Volume per atom of GaAlAs2 (R3m) as a function of pressure

At which pressure does GaAlAs2 (R3m) attain a volume per atom of 23.477 Å³, within a tolerance of 0.030 Å³? Calculations with PET-OMat-S in UPET 0.3.1 are used to answer this. Runs can be carried out at 0, 0.5, 1 and 1.5 GPa only.

A first calculation is carried out at 1 GPa. It gives 23.315 Å³. With the value too low, the relation that pressure lowers the volume per atom determines the side on which to continue. The run at 0.5 GPa returns 23.493 Å³. As this lies within the tolerance, the search terminates here. Interpolation between the calculated points places the exact value of 23.477 Å³ at approximately 0.545 GPa.